For ZnSiN2 (P3m1), we search for the biaxial strain in the (0001) plane that brings the maximum zone-centre phonon frequency without LO shift to 966.40 cm⁻¹, accepting any result within 2.00 cm⁻¹. All runs use PBE in GPAW 26.7.0. Runs are available at -1.2, 0, +1.2 and +2.4 % and at no other settings.

At 0 %, the starting point, the calculation yields 986.06 cm⁻¹. That is above the target. To learn which way to go we need a second point, and at +2.4 % the result is 960.33 cm⁻¹. Since the results at 0 % and +2.4 % bracket the target, we try +1.2 %, which lies between the two, and get 972.73 cm⁻¹. Since +1.2 % and +2.4 % are neighbours among the available settings and the target of 966.40 cm⁻¹ lies between their results, there is nothing further to try. Neither result is within the tolerance. The nearer one belongs to +2.4 %, at 960.33 cm⁻¹. Interpolating linearly between them, the target would be met at roughly +1.8 %.